Search among crystals that contain silicon for a target minimum direct gap

Task: find which of 13 crystals that contain silicon had a minimum direct gap of 1.8 eV, within 0.1 eV. The minimum direct gap was calculated with revTPSS in VASP 6.6.1, one candidate at a time. Structures used here came from an earlier relaxation with PBE.

Listed below is the mean atomic mass of each candidate, known in advance.

```
candidate              mean atomic mass (u)
SiGeO4 (C222_1)                          27
SiC (zinc blende)                        20
SiC (P3m1)                               20
TiPtSi (half-Heusler)                    90
LuYSi2O7 (C2/m)                          39
Si9Ge5 (Cm)                              44
Ge2SiN4 (I-42d)                          33
Si5Ge (P3m1)                             36
SiO2 (rutile)                            20
Si3N4 (P6_3/m)                           20
TaInSi2O8 (I-4m2)                        40
Sc2Si2O7 (C2/m)                          23
Si2GeSnO8 (Cmm2)                         31
```

For crystals that contain silicon, earlier results showed mean atomic mass and minimum direct gap moving in opposite directions: where the mean atomic mass was higher, the minimum direct gap was mostly smaller. The candidates were chosen accordingly.

The first crystal calculated was TaInSi2O8, with a result of 3.9 eV. Too high, so a crystal with a higher mean atomic mass was taken next: TiPtSi (mean atomic mass 90 u). It gave 1.8 eV. The value fell within the tolerance, so the search ended with this crystal.